Calculations with PBE in the unnamed code are used to search 11 crystals of space group P-42m for one whose Young's modulus comes to 91 GPa, allowing a deviation of 6 GPa, with one candidate calculated at a time. As a starting point, the table below collects the formation energy of each candidate, as obtained in earlier calculations.

| candidate | formation energy (eV/atom) |
|---|---|
| NaCuAg2I4 | −0.5633 |
| Y2ScAlN4 | −1.3207 |
| ScAlIn2N4 | −0.6267 |
| GeSnC6 | 1.1987 |
| Na2CuAgI4 | −0.7973 |
| Si14GeC | 0.0810 |
| In2HgS4 | −0.4548 |
| Li6WGeS8 | −0.9142 |
| Li6WSiS8 | −0.9899 |
| Al4SbAs2P | −0.4069 |
| ZnCd2Sb2P4 | 0.1661 |

Among crystals of space group P-42m, a higher formation energy has mostly gone together with a higher Young's modulus in earlier results, which provides a guide for the search.

The search begins with Si14GeC, whose Young's modulus comes out as 161 GPa.

The result lies above the target, so the next candidate should have a lower formation energy. This is Al4SbAs2P, whose formation energy is −0.4069 eV/atom, and it yields 95 GPa.

This crystal thus meets the target of 91 GPa, which concludes the search.